The question is which of 10 crystals of four elements has an elastic constant C13 of 112.0 GPa, within 5.0 GPa. I calculate the elastic constant C13 with PET-OMat-S in UPET 0.3.1, one candidate at a time. The volume per atom of each candidate is known from earlier calculations and appears in the table below.

| candidate | structure | volume per atom (Å³) |
|---|---|---|
| Al2GaBN4 | I-4 | 9.6 |
| YZrCu2Ru2 | P3m1 | 16.7 |
| Ca2GaAgSe4 | I-42m | 30.7 |
| InFe2Co4Si | R-3m | 12.2 |
| TiVMnCo | P4mm | 12.5 |
| ScNi2RuO6 | R3 | 10.9 |
| Fe2CoNi2Pt5 | P4mm | 13.6 |
| Al4NiRhRu2 | R-3m | 13.1 |
| Zr2TiMoN4 | P3m1 | 11.2 |
| SiGe2Sn3C2 | P3m1 | 20.6 |

For crystals of four elements, earlier results show the elastic constant C13 mostly falling as the volume per atom rises. I use this to pick the next candidate. The first candidate is Zr2TiMoN4, with an elastic constant C13 of 167.4 GPa. Too high, so I move to a larger volume per atom. YZrCu2Ru2 has 16.7 Å³ and comes out at 94.9 GPa. A straight line through the last two results puts the target at a volume per atom of about 15.4 Å³. Of the crystals left, Fe2CoNi2Pt5 comes nearest (13.6 Å³), and it gives 108.9 GPa. It falls within the tolerance, so this crystal is the one, found after three runs.